## Finding the biaxial strain in the (11-20) plane that gives MgCdSn2O6 (R3) a target minimum direct gap

Using PBE in the unnamed code, the biaxial strain in the (11-20) plane was adjusted from run to run to bring the minimum direct gap of MgCdSn2O6 (R3) to 1.744 eV, within 0.010 eV. The available settings are limited to -2.4, -1.2, 0, +1.2 and +2.4 %.

Run 1 is at +2.4 % and gives 1.562 eV.

An undershoot at the very first run, which used the outermost setting, leaves a single direction open. Moving one step in that direction, to 0 %, gives 1.738 eV.

This is within the tolerance of the target, so the search ends here.